Target for this search: a lattice parameter a of 3.720 Å for TaNiSi2 (I4/mmm), within 0.003 Å, set by choosing the pressure. The runs are done with MACE-MPA-0 in MACE. For now, the runs are limited to the settings 0, 2.5, 5 and 7.5 GPa.

At 5 GPa, the first result is 3.679 Å. At present the value is too low. Physics tells us that pressure usually shortens the lattice parameters, so 2.5 GPa comes next. Its result is 3.699 Å. From the last two runs, a straight line puts the target at about −0.1 GPa. Closest to that is 0 GPa, with a result of 3.719 Å. That is close enough to 3.720 Å, and the search stops after three runs.